### Determination of the isotropic strain at which Ga2O3 (corundum) reaches a target volume per atom

The question is at which isotropic strain the volume per atom of Ga2O3 (corundum) equals 8.6 Å³, to within 0.1 Å³. It is answered by LDA calculations carried out in the unnamed code. Runs are available only at the following settings: -3, -2.25, -1.5, -0.75 and 0 %.

The initial calculation at 0 % yields 9.4 Å³. As a stretched lattice has more volume per atom, a value that is too high indicates on which side to continue. The next run uses −0.75 % and yields 9.2 Å³. From a linear estimate the target lies at about −3.00 %. At −3 %, the nearest available setting, the value is 8.6 Å³. This meets the target within the tolerance, which concludes the search.